### Finding a crystal with a chosen shear modulus among crystals of space group Cm

This section records a search among 10 crystals of space group Cm for one with a shear modulus of 32.77 GPa, with a tolerance of 1.00 GPa. Candidates are calculated one after another with PBEsol using the unnamed plane-wave code. Previous calculations give the volume per atom for each of the candidates. These values are set out in the table that follows.

| candidate | volume per atom (Å³) |
|---|---|
| GaIn2AsP2 | 24.407 |
| AlGa3O6 | 10.224 |
| Al7AsP6 | 20.782 |
| In7AsP6 | 25.766 |
| Mg4Zn2Te3S3 | 26.101 |
| AlIn5As2P4 | 25.326 |
| Al3In5As4P4 | 24.645 |
| Ga7AsP6 | 20.449 |
| Al4In2Sb4AsP | 28.238 |
| MgZn2Te2Se | 27.522 |

The choice is guided by earlier results for crystals of space group Cm: within that group, those with a larger volume per atom mostly show a lower shear modulus.

The first calculation, for MgZn2Te2Se, yields 18.75 GPa.

Too low, so the search moves to a smaller volume per atom. GaIn2AsP2, at 24.407 Å³, yields 34.65 GPa.

The last two results, taken on a straight line, point to a volume per atom of about 24.775 Å³. Of those still untried, Al3In5As4P4 (24.645 Å³) lies closest, and it gives 33.51 GPa.

Being within the tolerance, this crystal satisfies the search, and no further candidates are examined.